The search determines the biaxial strain in the (110) plane at which the phonon-limited electron mobility at 300 K of InBN2 (P-4m2) reaches 715 cm²/(V s) to within 3 cm²/(V s), using PBEsol calculations in Quantum ESPRESSO. The mobility also draws on other calculations: HSE06 bands from VASP, and GGA electron–phonon couplings from Quantum ESPRESSO. Results are available solely for -1, -0.5, 0, +0.5 and +1 %.

The search starts at 0 %, with 699 cm²/(V s). As the value is too low and the trend unknown, a second run at -1 % yields 660 cm²/(V s). A straight line through the last two runs reaches the target at about +0.41 %, and the nearest available setting, +0.5 %, gives 705 cm²/(V s). By a straight line through the two latest runs, the target lies at about +0.83 %, so +1 % is next, giving 714 cm²/(V s). The target of 715 cm²/(V s) is thus met within the tolerance.